The question was which of 9 crystals of 5 elements had a shear modulus of 31 GPa, within 1 GPa. We calculated the shear modulus one candidate at a time, with PET-OMAD-S in UPET 0.3.1.

We started from earlier results. The table gives the volume per atom for each candidate.

```
candidate,volume per atom (Å³)
K4Na4SiGe3As8 (C2),27.6
Al3Ga5InSb3As6 (P31m),25.2
MgAg2SnTe3S (Cc),29.9
Li2YSbTeSe3 (Pm),23.7
Mg4Cd4TeSe3S4 (Imm2),26.0
NaSrLiGeS4 (I-4),21.7
Sc3AlGaIn3N8 (Cm),11.1
Mg3ZnTeSe2S (Amm2),25.8
Cd3Pb9Te6Se4S2 (C2/m),28.7
```

Among crystals of 5 elements, a larger volume per atom had mostly gone with a lower shear modulus in earlier results. We used this to choose. A first calculation on Sc3AlGaIn3N8 gave a shear modulus of 109 GPa. This was too high. We picked Al3Ga5InSb3As6, with a larger volume per atom of 25.2 Å³. The result was 31 GPa. That was within the tolerance, so this crystal was the one sought. No more crystals were tried.